# Exercise: setting the minimum direct gap of GaAlN2 (P4/mmm) by changing the biaxial strain in the (001) plane

We want to know at which biaxial strain in the (001) plane the minimum direct gap of GaAlN2 (P4/mmm) comes to 2.6 eV, allowing 0.1 eV either way. PBEsol calculations in Quantum ESPRESSO 7.5 will tell us. You can only run the calculation at the following settings: -2.4, -1.2, 0, +1.2 and +2.4 %.

Our first run is at 0 %. The result is 2.2 eV. The value lies below the target, and one run alone does not show the direction. So we also calculate at +1.2 % and get 2.0 eV.

A linear estimate based on the last two runs points to about −2.4 %. We take the nearest available setting, −2.4 %, which gives 2.6 eV. The result is within the tolerance, and the search is finished after three runs.